Runs with PBEsol in VASP 6.6.1 are used to find the pressure at which CsScTl2F6 (I4/m) reaches a mean nearest-neighbour distance of 2.2316 Å. A deviation of up to 0.0030 Å is accepted. Calculations are available only at 0, 2, 4 and 8 GPa.

The first run is at 0 GPa. It gives 2.2502 Å.

A result that is too high calls for a change of setting. The change is chosen because pressure usually brings the atoms closer together. 2 GPa is taken next. It yields 2.2298 Å.

The tolerance is met. The search took two runs in total.